Calculations with PBEsol in VASP are used to determine the share of Li replaced by Ag at which Li3NbS4 (P-43m) has a formation energy of -0.723 eV/atom, to within 0.030 eV/atom. It should be kept in mind that the calculations were restricted to 0, 33.3, 66.7 and 100 %.

At 0 %, the initial run returns -1.126 eV/atom.

With the extreme setting already giving too low a value, the search can only proceed in one direction. The next run therefore uses 66.7 %, and the value it gives is -0.705 eV/atom.

This meets the target of -0.723 eV/atom within the tolerance, which concludes the search after two runs.